Finding the share of S replaced by Se that gives MgCdS2 (P3m1) a chosen lattice parameter c

Runs with PET-OMAD-S in UPET 0.3.1 are used to find the share of S replaced by Se that brings the lattice parameter c of MgCdS2 (P3m1) to 6.7431 Å, within 0.0200 Å. Calculations are available only at 0, 25, 50, 75 and 100 %.

At 0 %, the first run gives 6.5806 Å. Too low at the end of the range: the first run leaves only one side to search. Running 25 % next gives 6.6519 Å. By a straight line through the last two points the target lies at about 57 %. The run at 50 %, nearest to it, gives 6.7376 Å. The search therefore ends, since the result is within the tolerance.